Here we search for one setting. What pressure brings the band gap of ZnGeO3 (R-3) to 2.52 eV? We accept any result within 0.01 eV. The runs use Quantum ESPRESSO with PBEsol. We can only run the calculation at a fixed set of settings. These are 0, 1.5, 3 and 4.5 GPa.

First try: 0 GPa. This gives 2.39 eV.

We started at the extreme setting. The value was too low. So we can only move in one direction, and 3 GPa comes next. It gives 2.51 eV.

The result lies within the tolerance. The search is over after two runs.